**Which of the sheets that contain antimony has the wanted effective hole mass?**

Our goal is an effective hole mass of 0.743 mₑ, within 0.050 mₑ, among 13 sheets that contain antimony. We compute the effective hole mass of one candidate after another with PBE+D3(BJ) in GPAW.

From earlier calculations, each candidate has the following band gap:

| candidate | form | band gap (eV) |
|---|---|---|
| ScBiSb2Te6 | single layer | 0.87 |
| AgSbP2Se6 | 2 layers | 1.10 |
| Bi2Sb2Te2Se3S | 2 layers | 0.62 |
| SbI3 | single layer | 2.19 |
| BiSbSe2I2 | 2 layers | 1.40 |
| AgSbBr4 | 2 layers | 1.39 |
| Sc2BiSbTe2Se4 | single layer | 1.33 |
| Bi2Sb2Te4SeS | 2 layers | 0.40 |
| BiSbI6 | single layer | 2.31 |
| ScSb3Te4Se2 | single layer | 0.83 |
| InSbSe3 | 2 layers | 0.45 |
| ScBi2SbTe6 | single layer | 1.03 |
| Sb2IBrO2 | single layer | 1.23 |

Earlier results on sheets that contain antimony point to a trend: where the band gap is larger, the effective hole mass is mostly larger. This trend guides the choice.

The first candidate is InSbSe3. It gives 0.472 mₑ.

That is too low, so we turn to a crystal with a larger band gap: ScSb3Te4Se2, with 0.83 eV. It gives 0.713 mₑ.

The result lies within the tolerance of the target, which makes this the crystal we seek.